The aim is to find the biaxial strain in the (010) plane at which the density of Ba2Ni5Ge4 (C2/m) equals 6.831 g/cm³ to within 0.020 g/cm³. I use PBEsol calculations carried out with VASP. I could only run calculations at -1.6, -0.8, 0, +0.8 and +1.6 %, so the answer is restricted to these settings.

I begin at 0 %, where I find 6.986 g/cm³.
At this point my result was too high. It is known that stretching a crystal usually lowers its density, so the next setting I chose was +0.8 %, and it yielded 6.911 g/cm³.
The last two runs, joined by a straight line, put the target at roughly +1.65 %. At +1.6 %, the nearest available setting, I find 6.840 g/cm³.
The result agrees with 6.831 g/cm³ within the tolerance, which concluded the search. In total I made three runs.